Among 15 crystals of space group I-42m, a crystal with a formation energy of −2.96 eV/atom ± 0.10 eV/atom is sought. Candidates are calculated one by one with PBE in GPAW.

Earlier calculations give the following values of the volume per atom for the candidates.

| candidate | volume per atom (Å³) |
|---|---|
| Mg2GaCuS4 | 21.23 |
| Rb3TaSe4 | 46.92 |
| Li3AsTe4 | 31.07 |
| ZrAu4S4 | 23.43 |
| CaTa2PbO6 | 13.18 |
| Ag3AsSe4 | 26.90 |
| Cu3AsSe4 | 22.31 |
| NaLaTi2O6 | 11.79 |
| LaYAl2O6 | 10.80 |
| Au3AsSe4 | 26.64 |
| ZrSn3O8 | 11.78 |
| KScTi2O6 | 11.28 |
| GaHgSe2 | 25.78 |
| Ga4SbAs2P | 24.62 |
| Cu2GeO4 | 12.38 |

Trend for crystals of space group I-42m from earlier results: larger volume per atom, mostly higher formation energy. The search follows this trend.

1. The search begins with ZrAu4S4, for which the calculated formation energy is −0.33 eV/atom.
2. The result is too high. LaYAl2O6, with a smaller volume per atom of 10.80 Å³, follows and gives −3.24 eV/atom.
3. The straight line through the two latest results reaches the target near a volume per atom of 12.02 Å³. The nearest candidate left is NaLaTi2O6, at 11.79 Å³, which gives −3.00 eV/atom.

With a deviation from −2.96 eV/atom inside the tolerance, this crystal is the one sought.